### Matching a desired maximum zone-centre phonon frequency without LO shift within crystals that contain caesium

Among 13 crystals that contain caesium, we seek one with a maximum zone-centre phonon frequency without LO shift of 267 cm⁻¹ to within 20 cm⁻¹, calculating the maximum zone-centre phonon frequency without LO shift with PET-MAD-S 1.6+D3(BJ) in UPET 0.3.1 for one candidate at a time. Earlier calculations provide the mean nearest-neighbour distance for every candidate, as summarised in the following table.

| candidate | structure | mean nearest-neighbour distance (Å) |
|---|---|---|
| Cs2Ca2Br3Cl3 | Pmm2 | 2.9495 |
| CsNa2CuTe2 | P4mm | 2.8764 |
| Cs2Sn2Br3Cl3 | Pmm2 | 3.0240 |
| CsPbI3 | cubic perovskite | 3.4107 |
| Cs2HgTe2 | Pbam | 3.1086 |
| CsCl | rock salt | 3.4685 |
| CsCaCl3 | cubic perovskite | 2.9087 |
| Cs2Ba2Br3Cl3 | Pmm2 | 3.1668 |
| CsScTl2F6 | I4/m | 2.2475 |
| CsNa2ScF6 | I4/m | 2.1896 |
| CsK2P | Heusler | 3.4780 |
| Cs2PdCl6 | Fm-3m | 2.6159 |
| Cs2Pb2Br3Cl3 | Pmm2 | 3.0587 |

For crystals that contain caesium, earlier data suggest that the maximum zone-centre phonon frequency without LO shift is mostly lower where the mean nearest-neighbour distance is larger, which is used to direct the search. For the first candidate, Cs2Pb2Br3Cl3, the calculated maximum zone-centre phonon frequency without LO shift is 233 cm⁻¹. Since the result lies below the target, the next candidate should have a smaller mean nearest-neighbour distance. The choice is Cs2Ca2Br3Cl3 (2.9495 Å), giving 278 cm⁻¹. As this matches the target within the tolerance, the crystal sought has been found and the search terminates.